**Crystals that contain antimony screened by shear modulus**

Which of 12 crystals that contain antimony has a shear modulus of 14.81 GPa, within 0.90 GPa? We calculate the shear modulus with PBE in VASP, one candidate at a time.

We already know the mean nearest-neighbour distance of each candidate from earlier calculations:

```
candidate     structure  mean nearest-neighbour distance (Å)
Ga2InSb3         P6_3mc                                 2.73
ScAlSb2             R3m                                 2.74
In3SbP2           I-4m2                                 2.65
Sr4Sb2O          I4/mmm                                 2.87
Al2In2SbAsP2       Pmm2                                 2.51
AlIn2SbAs2        I-4m2                                 2.64
Ca6SbAsN2         Fm-3m                                 2.61
Al4SbAs2P         P-42m                                 2.47
AlGa2SbAs2         P3m1                                 2.52
Na2AgSb            Cmcm                                 2.96
Al4InSb5           Imm2                                 2.71
Al3InSb2As2        Cmm2                                 2.59
```

We can lean on earlier results for crystals that contain antimony. In those, crystals with a larger mean nearest-neighbour distance mostly had a lower shear modulus. The choice follows this trend. We start with In3SbP2. The result is 25.14 GPa. Too high. The next candidate should have a larger mean nearest-neighbour distance. We choose Ga2InSb3, whose mean nearest-neighbour distance is 2.73 Å, and get 23.03 GPa. This is too high, so we go to a crystal with a larger mean nearest-neighbour distance. That is Sr4Sb2O, with 2.87 Å. Its result is 27.65 GPa. This is further from the target than before, even though Sr4Sb2O was chosen by the rule of thumb. Clearly the mean nearest-neighbour distance is not the only thing that matters. We keep going. We are above the target. So we look for a larger mean nearest-neighbour distance. Na2AgSb, at 2.96 Å, gives 14.28 GPa. This is the crystal we were looking for.